This search covers 13 crystals of space group P4/mmm. The target is a mean nearest-neighbour distance of 1.90 Å, with a tolerance of 0.04 Å, and I calculate the candidates singly with PET-OMat-S in UPET.

The mean atomic mass of each candidate is already known and is listed below.

| candidate | mean atomic mass (u) |
|---|---|
| CsHg4As3 | 145 |
| PdPtW6 | 176 |
| Fe3Pd2Pt | 96 |
| Fe2Ni2Ir5Si | 122 |
| K2FeAuH6 | 34 |
| BaZrGa6 | 81 |
| MnFe6Co | 56 |
| Al3PtRu2 | 80 |
| La2AlGaO6 | 47 |
| Ba2LuCu3O6 | 61 |
| Zr2CN | 52 |
| PtRu | 148 |
| Al4Ni3Rh | 48 |

Earlier results for crystals of space group P4/mmm show that those with a higher mean atomic mass mostly have a larger mean nearest-neighbour distance, and I used this to guide my choice.

1. I started with Al3PtRu2. Its mean nearest-neighbour distance comes out as 2.59 Å.
2. Since the result is too high, I moved to K2FeAuH6, whose mean atomic mass is lower at 34 u. The result is 1.92 Å.

This crystal is the one that matches the target of 1.90 Å, so the search is complete.